Finding the biaxial strain in the (10-10) plane that gives Zn2GeSnO6 (R3) a target minimum direct gap

The task is to find the biaxial strain in the (10-10) plane at which Zn2GeSnO6 (R3) has a minimum direct gap of 1.209 eV, to within 0.010 eV. The calculations use PBEsol in GPAW. Keep in mind that runs are possible only at -0.75, 0, +0.75 and +1.5 %.

We begin with 0 %, which gives 1.419 eV. We are above the target and need a second point to find the direction. At −0.75 % the result is 1.480 eV. Since the result moved away from the target, we try the other side at +0.75 %, which gives 1.315 eV. Fitting a straight line through the last two results gives about +1.71 %. The next run is at +1.5 %, as close as we can get, and it gives 1.208 eV. Since this lies within the tolerance, we stop here.